The aim here is to identify, among 13 crystals that contain cobalt, a crystal whose net spin moment per atom equals 0.74 μB within 0.04 μB. Candidates are calculated one after another with PBE in VASP. Previous calculations supply the following values of the density of states near the Fermi level for the candidates.

| candidate | structure | DOS within 0.2 eV of the Fermi level (states/eV per atom) |
|---|---|---|
| Fe3CoB4 | Imm2 | 0.6 |
| TaAl4Co2Mo | Pmm2 | 0.9 |
| VFeCoSi | F-43m | 0.5 |
| FeCoO3 | R-3 | 0.8 |
| FeCo7 | Pmm2 | 1.0 |
| K2FeCoSe4 | C2 | 0.5 |
| Co2Cu3 | R-3m | 0.9 |
| Co7Ir3 | P3m1 | 1.2 |
| K2CoAgF6 | Fm-3m | 1.0 |
| Co3Ni5Ru2 | P-6m2 | 1.6 |
| LuMnCoSi2 | I-4m2 | 1.0 |
| CoCuPt2 | P-6m2 | 1.0 |
| Co2NiRu | Pmm2 | 1.2 |

For crystals that contain cobalt, earlier results suggest that a higher density of states near the Fermi level usually accompanies a larger net spin moment per atom, and the candidates are chosen with this in mind. The search begins with FeCo7, whose net spin moment per atom is calculated to be 1.70 μB. Being too high, this value points to a crystal with a lower density of states near the Fermi level. VFeCoSi, with 0.5 states/eV per atom, is calculated next and gives 0.49 μB. On a linear estimate, the target should be met at a density of states near the Fermi level near 0.6 states/eV per atom. Fe3CoB4, with a density of states near the Fermi level of 0.6 states/eV per atom, is the nearest of the remaining crystals and gives 0.54 μB. Since the value falls short of the target, the next candidate should have a higher density of states near the Fermi level. The choice falls on FeCoO3 (0.8 states/eV per atom), which gives 0.72 μB. The result matches the target of 0.74 μB, so this crystal is the one sought.